The surface energy of films with (10-10) faces: a targeted search

The question is which of 10 films with (10-10) faces has a surface energy of 0.38 J/m², within 0.04 J/m². We calculate the surface energy for one candidate at a time, with EAM in LAMMPS. For each candidate, the mean nearest-neighbour distance is known from previous calculations, as listed here.

\begin{tabular}{lrrr}
\hline
candidate & crystal structure & film & mean nearest-neighbour distance (Å) \\
\hline
Zr(10-10) & hcp & 8.3 Å & 3.1216 \\
Mg(10-10) & hcp & 11.0 Å & 3.1392 \\
AlAg(10-10) & P-3m1 & 10.3 Å & 2.8070 \\
Ag(10-10) & hcp & 12.4 Å & 2.8643 \\
Cu(10-10) & P6\_3/mmc & 6.7 Å & 2.5178 \\
Fe3Co3NiPd2(10-10) & P31m & 7.7 Å & 2.4827 \\
NiCu2Ag(10-10) & P-3m1 & 4.6 Å & 2.4910 \\
ZrAl2(10-10) & P6\_3/mmc & 13.7 Å & 2.7796 \\
Ni2Pd(10-10) & CdI2 type & 11.4 Å & 2.4916 \\
Al2Ni(10-10) & P-3m1 & 12.0 Å & 2.4307 \\
\hline
\end{tabular}

To guide the choice, we rely on a trend seen in earlier results for films with (10-10) faces: where the mean nearest-neighbour distance is larger, the surface energy is mostly lower.

1. The first calculation, for Fe3Co3NiPd2(10-10), gives 1.91 J/m².
2. That is too high, so a crystal with a larger mean nearest-neighbour distance is next: Mg(10-10), with a mean nearest-neighbour distance of 3.1392 Å. It gives 0.38 J/m².

This value matches the target of 0.38 J/m², so the crystal is the one sought, and we stop here.